### Finding the right longitudinal speed of sound among crystals of space group R3m that contain sulfur

To find which of 14 crystals of space group R3m that contain sulfur has a longitudinal speed of sound of 5.20 km/s within 0.10 km/s, we run MACE-MPA-0 calculations in MACE, one candidate at a time. The candidates and their known mean atomic mass are as follows.

```
candidate   mean atomic mass (u)
Al8C4S3O                   23.50
TlCdSbS                   117.65
Ga2CS                      45.88
Mg4Te2SeS                  57.93
Cd7Se2S5                   78.94
Ge4TeS3                    64.29
Zn4CdTeS4                  62.98
VTl3Se3S                  116.63
MgZnS2                     38.45
ZnHgS2                     82.52
BaTiS3                     56.28
Zn3CdSe2S2                 66.33
LuTlSeS                   122.60
Mg2Pb3SeS4                 87.74
```

Earlier results for crystals of space group R3m that contain sulfur show that those with a higher mean atomic mass mostly have a lower longitudinal speed of sound, which helps guide the choice here.

Starting with Cd7Se2S5, the calculation gives 3.70 km/s. The value falls short, so we move to Ga2CS, with a lower mean atomic mass of 45.88 u, and obtain 5.21 km/s. That meets the target: Ga2CS gives 5.21 km/s, after two runs in total.